# Search over biaxial strain in the (11-20) plane for a specified Young's modulus of GeTe (R3m)

This entry records a search for the biaxial strain in the (11-20) plane at which GeTe (R3m) has a Young's modulus of 66.56 GPa, to within 1.00 GPa. All runs use PBEsol in Quantum ESPRESSO. Calculations could be carried out only at the following settings: 0, +1, +2 and +3 %.

The initial run at 0 % returned 80.28 GPa.

Because the first run was made at the extreme setting and its result was too high, the search can proceed in one direction only. The run at +2 % followed and gave 66.80 GPa.

The target is thus met within the tolerance, and the search concludes.